# Finding the biaxial strain in the (001) plane at which Ti2Al3Co3 (P-4m2) reaches the wanted volume per atom

We look for the biaxial strain in the (001) plane at which Ti2Al3Co3 (P-4m2) has a volume per atom of 13.490 Å³, within 0.020 Å³. All runs use PBE in VASP. Runs are possible only at -1.5, -0.75, 0, +0.75 and +1.5 %.

The first run, at 0 %, gives 13.327 Å³. So far the result is too low, and stretching a crystal usually gives it more volume. The search therefore moves to +1.5 %, giving 13.480 Å³. That lies within tolerance of the target of 13.490 Å³. The search ends after two runs.